## Screening films that contain iron by net spin moment per atom

Which of 12 films that contain iron had a net spin moment per atom of 0.906 μB, within 0.060 μB? We calculated one candidate after another with PBE in Quantum ESPRESSO 7.5.

The density of states near the Fermi level of each candidate was known from earlier calculations:

| candidate | crystal structure | film | DOS within 0.2 eV of the Fermi level (states/eV per atom) |
|---|---|---|---|
| ZnFeNi2(110) | – | 8 Å, Fe at the surface | 0.690 |
| CaFe2SbP(101) | – | 7 Å, Sb at the surface | 0.780 |
| FeB(001) | – | 7 Å, B at the surface | 0.792 |
| MgFeB4(11-20) | P6/mmm | 9.0 Å | 0.413 |
| Fe2NiO3(001) | I4/mmm | 13.0 Å | 0.698 |
| LiFeO2(001) | I4_1/amd | 8.4 Å | 0.437 |
| Fe2MoB4(001) | Immm | 12.6 Å | 0.517 |
| Fe2Ni9Pt(0001) | P-3m1 | 18.6 Å | 1.136 |
| Fe4Ni(001) | I4/mmm | 21.3 Å | 0.991 |
| FeNi(10-10) | R-3m | 4.4 Å | 1.171 |
| FeCoNi(001) | – | 12 Å, Fe at the surface | 0.924 |
| Fe2NiPt3(001) | P2/m | 13.2 Å | 1.019 |

For films that contain iron, a higher density of states near the Fermi level had mostly come with a larger net spin moment per atom in earlier results, so the search followed that trend.

1. The net spin moment per atom of Fe4Ni(001), the first candidate, was 2.291 μB.
2. Too high: the next choice was MgFeB4(11-20), whose density of states near the Fermi level was lower at 0.413 states/eV per atom. The result was 0.250 μB.
3. The linear estimate pointed to a density of states near the Fermi level of about 0.599 states/eV per atom. Among the remaining candidates, Fe2MoB4(001) was nearest with 0.517 states/eV per atom, and it gave 0.346 μB.
4. The result was below the target, so CaFe2SbP(101) came next, at a higher density of states near the Fermi level of 0.780 states/eV per atom. It gave 0.395 μB.
5. This was too low, so the next candidate had a higher density of states near the Fermi level: FeCoNi(001), at 0.924 states/eV per atom. It gave 1.715 μB.
6. A straight line through the last two results put the target at a density of states near the Fermi level of about 0.836 states/eV per atom. Of those left, FeB(001) came nearest, at 0.792 states/eV per atom, and gave 0.752 μB.

The search ended without a match. Going by the results so far and the rule that guided the search, the wanted crystal should have had a density of states near the Fermi level between 0.792 states/eV per atom and 0.924 states/eV per atom, but none of the untried candidates fell in that range. The closest result was that of FeB(001), at 0.752 μB.